Task: find the share of Se replaced by S at which the lattice parameter a of CdSe (zinc blende) reaches 6.0692 Å, within 0.0100 Å. Each trial is a PBE calculation in VASP. For this exercise, the available settings are limited to 0, 25, 50, 75 and 100 %.

Starting at 100 %, the result is 5.9325 Å. Since the starting setting was an extreme one and its result came out too low, the search can only move in one direction. Trying 75 % gives 5.9988 Å.

From a linear estimate based on the last two runs, the target lies near 48 %. The closest setting we can use is 50 %, giving 6.0660 Å. That is close enough to 6.0692 Å: 50 % gives 6.0660 Å, and three runs were needed.